Search among germanium-doped crystals for a crystal with the wanted substitution energy

Candidates come from a set of 10 germanium-doped crystals, and MACE-MPA-0 calculations in MACE 0.3.16 give the substitution energy of each in turn until one reaches 4.46 eV, within 0.20 eV. The table below collects the distance to the site's neighbours of the candidates from earlier calculations.

```
candidate   crystal structure                                                                defect  mean distance to neighbours (Å)
AlGaPN                     Pm                                            Ge-doped, cell of 32 atoms                             2.48
ZnSiN2                   P3m1                                            Ge-doped, cell of 36 atoms                             2.27
Al3Ga2InN6               P3m1                                            Ge-doped, cell of 36 atoms                             1.91
Ti2SnC               P6_3/mmc  Ge-doped, +1.6% biaxial strain in the (0001) plane, cell of 32 atoms                             3.05
LiAl4Cu3O8                 C2                                            Ge-doped, cell of 32 atoms                             1.79
GaAlP2                    R3m                                            Ge-doped, cell of 28 atoms                             2.40
GaP                  wurtzite                                            Ge-doped, cell of 36 atoms                             2.41
Ca3PCl3                 Pm-3m                                            Ge-doped, cell of 28 atoms                             2.91
Rh2Bi            antifluorite                                            Ge-doped, cell of 24 atoms                             2.51
TiMoSi                   Ima2                                            Ge-doped, cell of 24 atoms                             2.58
```

Earlier results for germanium-doped crystals show that those with a larger distance to the site's neighbours mostly have a lower substitution energy. This guides the choice of the next candidate.

A calculation on Ge-doped Al3Ga2InN6 opens the search and returns 1.19 eV.

Too low, so we turn to Ge-doped LiAl4Cu3O8, whose distance to the site's neighbours of 1.79 Å is smaller. It gives 4.38 eV.

That identifies the crystal in question, which ends the search after two runs.